**Formation energy among crystals that contain gallium**

Search among 11 crystals that contain gallium for a formation energy of -0.358 eV/atom, within 0.070 eV/atom. Each formation energy is calculated separately, with PBE in VASP.

The table lists the volume per atom of each candidate. The values come from earlier calculations.

```
candidate            volume per atom (Å³)
Ga4In2Sb3As3 (P3m1)                  28.9
Zn5Ga (R32)                          16.4
V6Ga16Rh7 (Fm-3m)                    15.4
Tb8Ga3Co (P6_3mc)                    25.5
LiZr2GaO6 (P4/mmm)                   14.0
SmGa4Co (Cmcm)                       17.6
LaGaNi (P2_1/c)                      20.9
GaInAg2O4 (P-6m2)                    13.9
GaInCdO4 (Imma)                      13.2
Al5GaAs2P4 (Pm)                      21.7
NbGaPb2O6 (P4/mmm)                   13.0
```

For crystals that contain gallium, a larger volume per atom mostly goes with a higher formation energy. We use this to pick the next candidate.

The first candidate is Zn5Ga. Its formation energy comes out at 0.035 eV/atom. The result is above the target. So the next pick is GaInCdO4, with a smaller volume per atom of 13.2 Å³. It gives -1.529 eV/atom. By a linear estimate the target lies at a volume per atom near 15.6 Å³. Among those left, V6Ga16Rh7 is closest (15.4 Å³). Its result: -0.362 eV/atom. This is the crystal that was sought.